This search runs through 8 crystals that contain beryllium one at a time, calculating the band gap with r2SCAN0 in VASP 6.6.1, until one gives 3.46 eV within 0.30 eV.

The table lists the mean nearest-neighbour distance of every candidate, taken from earlier calculations.

```
candidate     structure  mean nearest-neighbour distance (Å)
MgBeHg2Te4         P3m1                                2.670
BeO         zinc blende                                1.636
MgZn2BeTe4         P3m1                                2.587
MgBeCd2Te4         P3m1                                2.670
HfBeAg2S4         I-42m                                2.276
BeO           rock salt                                1.800
BeAg2SnS4         I-42m                                2.273
BeS         zinc blende                                2.103
```

The search is guided by earlier results for crystals that contain beryllium, in which a larger mean nearest-neighbour distance mostly came with a smaller band gap.

The first candidate is BeO (rock salt). Its band gap comes out as 11.92 eV.

Above target, so the next candidate is MgBeHg2Te4, with a larger mean nearest-neighbour distance of 2.670 Å. It gives 1.87 eV.

By a linear estimate, the target corresponds to a mean nearest-neighbour distance of about 2.532 Å. Among the remaining crystals, MgZn2BeTe4 at 2.587 Å is closest. It gives 3.60 eV.

The search ends with this crystal.